To find the biaxial strain in the (111) plane at which W (bcc) attains a c-axis Drude plasma energy of 7.727 eV, within 0.010 eV, we performed a series of PBEsol calculations with the unnamed code. Since runs are possible only at -2, -1, +1 and +2 %, the answer is restricted to these values.

The search started from +1 %, which gives a value of 7.749 eV. The result lies above the target. Because one run alone does not indicate the direction of change, we carried out a second calculation at -2 %, which yields 8.045 eV. The value moved away from the target with the last step, so a run on the opposite side, at +2 %, was carried out and gives 7.694 eV. The search ended without a suitable setting. The results for the neighbouring settings +1 % and +2 % bracket the target of 7.727 eV, but neither lies within the tolerance. The closer of the two is +1 %, at 7.749 eV, and linear interpolation between them places the target at about +1.4 %.